Task: determine the strain along [0001] under uniaxial stress for which the transverse strain of PbTe (NiAs type) equals 0.368 % to within 0.080 %, using SCAN calculations in GPAW. Restrict the search to -2, -1, +1 and +2 %, since these are the only settings at which runs can be carried out.

A first calculation at −2 % yields 0.822 %. At present the value is too high. It is known that a crystal that is stretched in one direction usually shrinks across it, so the search moves to +1 %. This gives −0.373 %. A straight line through the two latest results meets the target near −0.9 %, so the next run is at −1 %: 0.413 %. This falls within the tolerance, which ends the search.

The following table sets out each run in turn, in the order in which the calculations were made.

```
strain (%),transverse strain (%)
-2,0.822
1,-0.373
-1,0.413
```